**Finding the biaxial strain in the (0001) plane that gives BAs (wurtzite) its target mean nearest-neighbour distance**

We want the biaxial strain in the (0001) plane at which the mean nearest-neighbour distance of BAs (wurtzite) comes to 2.0787 Å, give or take 0.0040 Å, and we are finding it with r2SCAN in GPAW. We can carry out the calculations at -2.4, -1.2, 0, +1.2 and +2.4 %, and at no other settings.

First up is the run at -2.4 %, which gives 2.0291 Å. Our current value is too low, and stretching a crystal usually moves its atoms apart. That tells us which side to search, so the next setting was 0 %, giving 2.0671 Å. Following a straight line through the last two runs, the target should be near +0.7 %. At +1.2 %, the nearest setting available, we get 2.0868 Å. Settings 0 % and +1.2 % are neighbours, and the target of 2.0787 Å lies between their results, but neither result is within the tolerance. The closest is +1.2 %, with 2.0868 Å. A straight line between the two results reaches 2.0787 Å at about +0.7 %.